**A crystal with a target gap between filled and empty levels among tellurium-doped crystals**

The target is a gap between filled and empty levels of 1.14 eV, within 0.08 eV, among 15 tellurium-doped crystals. Each candidate's gap between filled and empty levels is calculated in turn with r2SCAN+D3(BJ) in the unnamed plane-wave code.

The distance to the site's neighbours for each candidate, from earlier calculations:

```
candidate,crystal structure,defect,mean distance to neighbours (Å)
HfS3,P2_1/m,"Te-doped, cell of 32 atoms",2.8372
ZnSnP2,P-4m2,"Te-doped, cell of 32 atoms",2.7524
Zr2Hf3Se10,P-3m1,"Te-doped, cell of 45 atoms",2.8731
As2S3,P2_1/c,"Te-doped, cell of 40 atoms",2.6301
HfSnSe2S2,P3m1,"Te-doped, cell of 24 atoms",2.8490
SiS2,CdI2 type,"Te-doped, cell of 72 atoms",2.5991
Al2In2Sb3As,Pm,"Te-doped, cell of 32 atoms",2.8373
InSbS,C2/m,"Te-doped, cell of 36 atoms",2.8570
BiI,P-1,"Te-doped, cell of 32 atoms",2.9838
GaSe,P6_3/mmc,"Te-doped, cell of 32 atoms",2.6094
SnSeS,P2/m,"Te-doped, cell of 24 atoms",2.8662
MgSe,rock salt,"Te-doped, cell of 54 atoms",2.8299
GaS,R-3m,"Te-doped, cell of 52 atoms",2.5972
MoSe2,P6_3/mmc,"Te-doped, cell of 24 atoms",2.6961
SnS2,P6_3mc,"Te-doped, cell of 54 atoms",2.6560
```

In earlier results for tellurium-doped crystals, the gap between filled and empty levels was mostly smaller where the distance to the site's neighbours was larger. I took this as the guide for the search.

I started with Te-doped MgSe. Its gap between filled and empty levels comes out as 2.35 eV. Too high. I moved to a larger distance to the site's neighbours with Te-doped BiI (2.9838 Å), which gives 0.02 eV. The last two results give a linear estimate of about 2.9098 Å for the distance to the site's neighbours. Among the remaining candidates, Te-doped Zr2Hf3Se10 is nearest at 2.8731 Å. It gives 0.44 eV. Below the target. Te-doped HfS3 has a smaller distance to the site's neighbours, 2.8372 Å, and gives 1.18 eV. This is the crystal I was looking for, so the search ends here.